Which of 11 crystals that contain silicon has a density of 13.26 g/cm³, within 0.30 g/cm³? We calculate the density for one candidate at a time, using PET-OMat-S in UPET 0.3.1. The following table lists the mean atomic mass of the candidates, which is already known.

| candidate | structure | mean atomic mass (u) |
|---|---|---|
| IrRu3Si4 | Pm | 75.97 |
| ZnSiP2 | P3m1 | 38.85 |
| PtIrSi2 | P4/mmm | 110.87 |
| Si2GeSnC2 | Imm2 | 45.26 |
| Si5GeSnC5 | P3m1 | 32.65 |
| Si7Sn | Pm | 39.41 |
| SiPbC2 | P-4m2 | 64.83 |
| MnCuAgSiTe4 | I-4 | 95.60 |
| NbWSiC | Pmm2 | 79.21 |
| Hf6VSiC4 | P-6m2 | 99.83 |
| TaAl5Si2C4 | P-3m1 | 35.01 |

The choice was guided by earlier results for crystals that contain silicon. In that group, those with a higher mean atomic mass mostly have a higher density.

1. The first candidate is TaAl5Si2C4. Its density comes out as 4.76 g/cm³.
2. This is too low. So we pick a crystal with a higher mean atomic mass: PtIrSi2, with 110.87 u. It gives 13.10 g/cm³.

The value is close enough to 13.26 g/cm³. This crystal is the answer.